The band gap of crystals that contain indium and the search for a target value

Which of 13 crystals that contain indium has a band gap of 0.250 eV, within 0.060 eV? To answer this, the band gap was calculated one candidate at a time using PW91 in Quantum ESPRESSO. The crystal structures used here had already been relaxed with PBE before these calculations were carried out. Each candidate is listed below together with its mean atomic mass, which was known in advance.

| candidate | mean atomic mass (u) |
|---|---|
| In4BiSb3 (P-4m2) | 129.19 |
| Al4GaIn2P7 (Imm2) | 44.58 |
| AlGaInSbAs2 (Pmm2) | 80.52 |
| V3In3N8 (P-6) | 43.52 |
| AlIn4Sb2N3 (R3m) | 77.18 |
| Sc3GaIn2N6 (R3) | 43.19 |
| InAgO2 (R-3m) | 63.67 |
| CaIn2BiP (P6_3mc) | 101.93 |
| Ga3InSb3P (R3m) | 90.03 |
| AlInP2 (Cm) | 50.94 |
| CaIn2SbP (P6_3mc) | 84.49 |
| Sc2AlIn3N6 (Cm) | 45.45 |
| Y3Sc2InN6 (P3m1) | 46.29 |

The choice of candidates was guided by earlier results for crystals that contain indium, which show that those with a higher mean atomic mass mostly have a smaller band gap. Starting with Al4GaIn2P7, the band gap comes out as 1.384 eV. The value is above the target, so the search moves to a candidate with a higher mean atomic mass. This is Ga3InSb3P, whose mean atomic mass is 90.03 u, and it gives 0.000 eV. A linear estimate from the last two results places the target near a mean atomic mass of 81.82 u. Among the candidates left, AlGaInSbAs2 is closest at 80.52 u, and its result is 0.000 eV. Because the last result is too low, InAgO2 was taken next, as its mean atomic mass of 63.67 u is lower, and the calculation gives 0.213 eV. This is close enough to the target of 0.250 eV, so this crystal is the one that was sought, found after four runs.